Which of the 12 crystals of four elements reaches a band gap of 4.1 eV, within 0.2 eV? The candidates are calculated in turn with LAK, using VASP. All structures were first relaxed with PBEsol, and the calculations were then performed on them. The mean atomic mass is already known for each candidate and is listed below.

| candidate | structure | mean atomic mass (u) |
|---|---|---|
| ZrSnPb2O6 | Amm2 | 72 |
| Ba2TaRuO6 | P4/mmm | 65 |
| BaSr3BiSb | Imm2 | 122 |
| TiNbRu2O8 | P2/m | 39 |
| SnPbBi2O6 | R-3 | 84 |
| Sc2SnPbO6 | R-3 | 51 |
| GdAl2GaO6 | Cm | 38 |
| In2GeSnO7 | Cm | 48 |
| HfV2WN2 | P4mm | 82 |
| Cd6Te3Se2S | P31m | 104 |
| AlSb6As3P4 | R3m | 79 |
| CaMgC2O6 | R-3 | 18 |

Since earlier results for crystals of four elements show that a higher mean atomic mass mostly comes with a smaller band gap, the candidates are chosen with this in mind.

1. The first candidate is AlSb6As3P4, and its band gap comes out as 0.0 eV.
2. Too low. We move to a lower mean atomic mass and take CaMgC2O6, whose mean atomic mass is 18 u. The result is 5.9 eV.
3. A linear estimate from the last two results suggests a mean atomic mass of about 37 u. The closest remaining candidate is GdAl2GaO6, at 38 u, which yields 4.0 eV.

Since this is within the tolerance, this crystal is the one that was looked for.